The task is to find, among 11 crystals that contain phosphorus, one with an elastic constant C33 of 297.3 GPa, within 4.0 GPa. Candidates are calculated one by one with PET-OMAD-S in UPET. Below is the mean nearest-neighbour distance for each candidate, taken from earlier calculations.

```
candidate	mean nearest-neighbour distance (Å)
In3As2P (I-4m2)	2.5963
GaInAsP (P-4m2)	2.4679
CdRuBiP (R3m)	2.5907
GaInP2 (R3m)	2.4045
Li2PbPN (P4/mmm)	2.2502
SiSnPb2P4 (I-4)	2.4404
Al2Ga2Sb3P (P3m1)	2.5365
Al2Ga4Sb3P3 (P3m1)	2.4531
Ca2PI (R-3m)	2.9491
Al5GaPN5 (P3m1)	1.9397
AlTlPt4P3I3 (P3m1)	2.5150
```

The choice rests on earlier results for crystals that contain phosphorus. In these, the elastic constant C33 mostly falls as the mean nearest-neighbour distance rises.

The search begins with AlTlPt4P3I3, whose elastic constant C33 is 73.5 GPa.

Too low. Next comes a crystal with a smaller mean nearest-neighbour distance, Al5GaPN5 (1.9397 Å). Result: 295.5 GPa.

This crystal matches the target 297.3 GPa. The search stops after two runs.